Candidates among crystals that contain silver with a prescribed shear modulus

Among 12 crystals that contain silver, one with a shear modulus of 33 GPa, within 1 GPa, was searched for by calculating candidates one by one with PET-OMAD-S in UPET.

As a starting point, the following table gives the formation energy of each candidate from earlier calculations.

```
candidate     structure  formation energy (eV/atom)
Zn2CuAg          P4/mmm                      −0.089
Y3In2Ag           P-3m1                      −0.473
Li2InAg           F-43m                      −0.308
AlGaAg2Se2S2        P-4                      −0.559
Mg4Ag4SbAs3       P-43m                      −0.223
AlGaAg2S4           I-4                      −0.641
LiIn2AgS4           I-4                      −0.692
Al4Ag3           I4/mmm                      −0.028
CuAg3Br4          Pm-3m                      −0.286
AgMo3             Pm-3n                       0.371
Cu4Ag2AuSn         P3m1                       0.175
AlGa3Ag4S8           C2                      −0.583
```

Guided by earlier results for crystals that contain silver, candidates were chosen on the basis that a higher formation energy mostly goes with a higher shear modulus among them.

The first candidate, Y3In2Ag, gives a shear modulus of 14 GPa. Being too low, the value calls for a higher formation energy. For Zn2CuAg, with −0.089 eV/atom, the result is 31 GPa. From the last two results, a straight line meets the target at a formation energy of roughly −0.044 eV/atom. Among those left, Al4Ag3 is nearest with −0.028 eV/atom, and its result is 33 GPa. With this result within the tolerance, the crystal meets the target of 33 GPa, and no further candidates were examined.